We search for the strain along [11-20] under uniaxial stress that brings the volume per atom of Ge (P6_3/mmc) to 22.489 Å³, allowing 0.010 Å³, using Tersoff in LAMMPS 22 Jul 2025. The setting can take the values -1, -0.5, 0, +0.5 and +1 %, and runs at intermediate settings are not possible.

The search begins at 0 %, which gives 22.626 Å³.

The value so far is too high. Since stretching a crystal usually gives it more volume, the next run moves to −1 %. It gives 22.486 Å³.

That meets the target of 22.489 Å³ within the tolerance. The search ends after two runs.

Exactly 22.489 Å³ would occur at about −0.979 %, interpolated between the runs.